At what thickness of a film with (10-10) faces does the work function of PdBi (NiAs type) reach 4.37 eV, to within 0.02 eV? We answer this with PBEsol calculations in VASP 6.6.1. Since calculations could be done at 3.7, 7.4, 11.1 and 14.7 Å only, the question must be answered among these values.

At 3.7 Å, the starting point, the result is 4.70 eV. Starting from the end of the range gave a value that was too high. That leaves settings on one side only. With 7.4 Å the result is 4.36 eV. This lies within the tolerance, so 4.37 eV counts as reached after two runs in total.